Exercise: choosing among crystals of space group R3m by electronic permittivity

Task: search 16 crystals of space group R3m for an electronic permittivity of 2.3 within 0.4, running PBE+D3(BJ) in VASP for one candidate at a time.

Start from minimum direct gap, known for each candidate from earlier calculations.

<table>
<tr><th>candidate</th><th>minimum direct gap (eV)</th></tr>
<tr><td>AgAsNF</td><td>1.43</td></tr>
<tr><td>AlBiO3</td><td>2.91</td></tr>
<tr><td>PtSO</td><td>1.33</td></tr>
<tr><td>MgSiN2</td><td>1.59</td></tr>
<tr><td>MoSeS</td><td>1.67</td></tr>
<tr><td>AlBPN</td><td>1.72</td></tr>
<tr><td>LiAsNF</td><td>2.41</td></tr>
<tr><td>MoSe2</td><td>1.54</td></tr>
<tr><td>WS2</td><td>1.93</td></tr>
<tr><td>Al2SeS</td><td>2.45</td></tr>
<tr><td>AlGaO3</td><td>1.94</td></tr>
<tr><td>LiPO3</td><td>3.34</td></tr>
<tr><td>SiGeN2</td><td>2.18</td></tr>
<tr><td>MoS2</td><td>1.77</td></tr>
<tr><td>W3MoS8</td><td>1.65</td></tr>
<tr><td>WSe2</td><td>1.67</td></tr>
</table>

For crystals of space group R3m, earlier results show that those with a larger minimum direct gap mostly have a lower electronic permittivity, so the choice follows minimum direct gap.

The search begins with MoS2, giving 13.1.

Since the value is too high, LiPO3 follows, its minimum direct gap being larger at 3.34 eV. It yields 2.2.

This crystal meets the tolerance and ends the search.